Ba2YCu5S6 (C2/m): setting the in-plane stress by biaxial strain in the (100) plane

The task is to find the biaxial strain in the (100) plane at which the in-plane stress of Ba2YCu5S6 (C2/m) reaches -1.72 GPa, within 0.20 GPa. We answer this with MACE-MPA-0 calculations in MACE 0.3.16. The available settings are -1.5, -0.75, +0.75 and +1.5 %. Nothing in between can be computed.

The first run, at -0.75 %, gives -0.84 GPa. It helps to remember that more stretching needs more tensile stress. Our value is too high, so -1.5 % is the next setting on the right side, and it gives -1.73 GPa. This value is close enough to the target, and we stop after two runs. For the record, interpolation between runs gives about -1.492 % for exactly -1.72 GPa.